Which biaxial strain in the (10-10) plane brings the volume per atom of WS2 (R3m) to a set value?

For WS2 (R3m), find the biaxial strain in the (10-10) plane that gives a volume per atom of 17.468 Å³, to within 0.060 Å³. You compute each setting with rev-vdW-DF2 in VASP. You can run the calculation only at -2, -1, 0, +1 and +2 %.

You start at 0 % and obtain 17.912 Å³. The current value is too high. From physics we know that stretching a crystal usually gives it more volume, so -1 % is the sensible next choice. It yields 17.608 Å³.

The value moved toward the target but did not reach it. You continue to -2 % and get 17.307 Å³. None of the available settings works. The results for -2 % and -1 % enclose the target of 17.468 Å³, and both lie outside the tolerance. Of the two, -1 % comes closest with 17.608 Å³. A linear estimate places the target at about -1.5 %.